Target: an in-plane stress of 4.083 GPa ± 0.400 GPa for CeCo2Si2 (I4/mmm). The setting varied is biaxial strain in the (001) plane, and each run is a PBE calculation in GPAW. The available settings are limited to -2, -1, +1 and +2 %.

The search begins at -2 %, which yields -4.834 GPa. The value so far is too low. Since more stretching needs more tensile stress, the next run used +1 %, which gave 2.086 GPa. On a straight-line estimate the target falls at about +1.9 %, so the next run is at the nearest setting, +2 %. It gives 4.075 GPa. As this is close enough to the target of 4.083 GPa, no further runs were needed.